Which of these 8 crystals that contain beryllium reaches a formation energy of −0.89 eV/atom, within 0.10 eV/atom? We find out by running PBEsol+D3(BJ) in GPAW on one candidate after another. We start from known values. Earlier calculations give the following volumes per atom:

```
candidate,volume per atom (Å³)
BeHgS2 (R3m),18.75
Zn3BeTe4 (P3m1),25.40
Zn3BeS4 (P3m1),17.51
RbNaBeF4 (P6_3),15.83
BeCdSeS (P3m1),19.81
Zn3BeSe4 (P3m1),20.38
CsRbNa2Be2F8 (P3),16.55
BeCd3TeSe3 (P3m1),25.65
```

Among crystals that contain beryllium, a larger volume per atom mostly goes with a higher formation energy, according to earlier results. That helps us pick the next candidate.

First up is BeHgS2, with a formation energy of −0.59 eV/atom. Too high, so we move to a smaller volume per atom and try Zn3BeS4 (17.51 Å³), which gives −0.92 eV/atom. This crystal meets the target, and we stop after two runs.